Using PBEsol in the unnamed plane-wave code, we search for the pressure that gives Ta2Nb3As5 (C2/m) a volume per atom of 17.11 Å³, within 0.06 Å³. The choice is limited to 0, 3, 6 and 9 GPa, because runs were possible only at these settings.

The first run, at 0 GPa, gives 18.34 Å³. Up to this point the value was too high. It is known that pressure lowers the volume per atom, so the search moved to 6 GPa and obtained 17.51 Å³. A linear estimate based on the last two runs points to about 8.9 GPa. We therefore run at 9 GPa, the closest available setting, and obtain 17.14 Å³. The difference from the target is within the tolerance, and the search was complete after three runs.